Finding the pressure that gives NaBr (rock salt) a chosen static permittivity

Calculations with PBE, run in Quantum ESPRESSO, can tell us at which pressure the static permittivity of NaBr (rock salt) comes to 5.00, within a tolerance of 0.08. The calculations can only be carried out at a fixed set of settings, namely 0, 2, 4, 6 and 8 GPa.

At 4 GPa, the starting point, the result is 5.29. Since the result lies above the target and one run says nothing about the trend, a second run follows at 0 GPa. The result is 7.23. That step moved the result away from the target. Turning around, we try 6 GPa and get 4.95. That result lies within the tolerance, and the search ends here, after three runs.